Screening oxygen vacancies by defect formation energy

We now seek, among 9 oxygen vacancies, a crystal with a defect formation energy of 6.341 eV, allowing 0.070 eV. The defect formation energy is obtained with PBEsol in Quantum ESPRESSO 7.5 for one candidate after another.

The following table gives, for each candidate, the maximum shift of a host atom obtained in earlier calculations.

```
candidate      crystal structure                                                              defect  max. shift of a host atom (Å)
Ba2SrTi3O9                  P4mm                           O vacancy (site 4 of 6), cell of 29 atoms                          0.270
Hf4Ti2SiGeO16              P-4m2                           O vacancy (site 2 of 4), cell of 23 atoms                          0.146
HfO2                    P4_2/nmc  O vacancy, +3% biaxial strain in the (001) plane, cell of 23 atoms                          0.079
SrTi2PbO6                   Amm2                           O vacancy (site 2 of 4), cell of 29 atoms                          0.238
CaCdO2                    P4/mmm                 O vacancy (next to 4 Ca and 2 Cd), cell of 31 atoms                          0.102
Zr4Pd2O                    Fd-3m                                         O vacancy, cell of 27 atoms                          0.131
In2MoO6                    P-31m                                         O vacancy, cell of 26 atoms                          0.630
ZrHfO4                     I-4m2                 O vacancy (next to 1 Hf and 2 Zr), cell of 29 atoms                          0.052
LaAlO3                      Imma                           O vacancy (site 2 of 2), cell of 39 atoms                          0.049
```

Within oxygen vacancies, earlier results show a larger maximum shift of a host atom mostly paired with a lower defect formation energy, and this is what guides the choice here.

First we calculate the O vacancy in CaCdO2, which gives 4.573 eV. The result lies below the target. We therefore turn to a crystal with a smaller maximum shift of a host atom, namely the O vacancy in LaAlO3 (0.049 Å), and obtain 6.305 eV. With this, the crystal that matches the target of 6.341 eV has been found.